Searching cadmium-doped crystals for a target change in volume per atom

Which of 12 cadmium-doped crystals has a change in volume per atom of 9.1 %, within 0.1 %? Candidates are calculated one at a time with PBEsol in the unnamed code. Distances to the site's neighbours for each candidate, from earlier calculations:

| candidate | crystal structure | defect | mean distance to neighbours (Å) |
|---|---|---|---|
| ZnCu2SiSe4 | Pmn2_1 | Cd-doped, cell of 32 atoms | 2.6211 |
| CuBS2 | I-42d | Cd-doped, cell of 40 atoms | 2.4423 |
| Al2GaInP4 | R3m | Cd-doped, cell of 32 atoms | 2.4897 |
| LaIrGe | I4_1md | Cd-doped, cell of 30 atoms | 2.5728 |
| GaInSb2 | P3m1 | Cd-doped, cell of 36 atoms | 2.7518 |
| Ti2In5 | P4/mbm | Cd-doped, cell of 28 atoms | 3.0188 |
| Al4CuPt3 | R3 | Cd-doped, cell of 32 atoms | 2.7323 |
| Mg2GeO4 | spinel | Cd-doped, cell of 56 atoms | 2.2256 |
| Cu2ZnSnS4 | I-42m | Cd-doped, cell of 40 atoms | 2.5009 |
| SiO2 | P4_12_12 | Cd-doped, cell of 24 atoms | 2.0733 |
| Zn3GaInO6 | R3m | Cd-doped, cell of 44 atoms | 2.2525 |
| SiC | P6_3mc | Cd-doped, cell of 48 atoms | 2.1555 |

Among cadmium-doped crystals, a larger distance to the site's neighbours has mostly gone with a smaller change in volume per atom in earlier results, so the choice is made with that in mind.

A first calculation on Cd-doped SiC returns 1.9 %. With the value too low, Cd-doped SiO2 comes next for its smaller distance to the site's neighbours of 2.0733 Å, and it gives 9.1 %. That matches the target within tolerance, and the search ends with this crystal.